Which of 14 crystals of space group Pmn2_1 has a minimum direct gap of 2.029 eV, within 0.200 eV, is settled here by calculating the candidates one after another with HSE06@PBE in GPAW 26.7.0. All calculations start from structures relaxed earlier with PBE.

For all candidates, the known mean atomic mass is given in the following table.

```
candidate  mean atomic mass (u)
CaSO4                        23
OsAsP                        99
Li3PO4                       14
PbSO4                        51
BaMgF4                       40
CsClO3                       43
InHO2                        37
Zn2SeS                       60
ZrSnO4                       46
GaHO2                        26
RuTeSe                      103
MgPbF4                       51
TaNbS5                       62
AlHO2                        15
```

Within crystals of space group Pmn2_1, earlier results show that the minimum direct gap is mostly smaller where the mean atomic mass is higher. This tendency guides the selection.

For AlHO2, the first candidate, the minimum direct gap comes out as 7.524 eV. Next comes TaNbS5, chosen for its higher mean atomic mass of 62 u because the last result was too high, and it yields 1.967 eV. Here the tolerance is met, and this crystal is the one that was looked for.